**Looking through crystals that contain indium for the right maximum zone-centre phonon frequency without LO shift**

This example shows how to search 10 crystals that contain indium for a maximum zone-centre phonon frequency without LO shift of 642 cm⁻¹, to within 20 cm⁻¹, by calculating the maximum zone-centre phonon frequency without LO shift of one candidate at a time with MACE-MPA-0+D3(BJ) in MACE.

The table below lists the volume per atom of each candidate, taken from earlier calculations.

\begin{tabular}{lrr}
\hline
candidate & structure & volume per atom (Å³) \\
\hline
GaInSeS & P-6m2 & 25.98 \\
ScIn3Cu4O8 & C2/m & 13.72 \\
AlInSbP & R3m & 26.97 \\
Ga3In2As5 & Cm & 25.16 \\
Sc2AlInN4 & P2/m & 10.77 \\
In2TeSe & P3m1 & 32.50 \\
InCuI2Br2 & P2/m & 29.55 \\
LaIn2AsO6 & P-3m1 & 14.72 \\
GaIn3S4 & P3m1 & 25.85 \\
YSc2In2N5 & Immm & 12.44 \\
\hline
\end{tabular}

Among crystals that contain indium, a larger volume per atom has mostly gone with a lower maximum zone-centre phonon frequency without LO shift in earlier results, and this helps us decide what to try next.

1. Our first calculation is for LaIn2AsO6, and it gives 571 cm⁻¹.
2. We are below the target, so we go to Sc2AlInN4, whose volume per atom is smaller at 10.77 Å³. This gives 638 cm⁻¹.

This is close enough, so this crystal is our answer after two runs.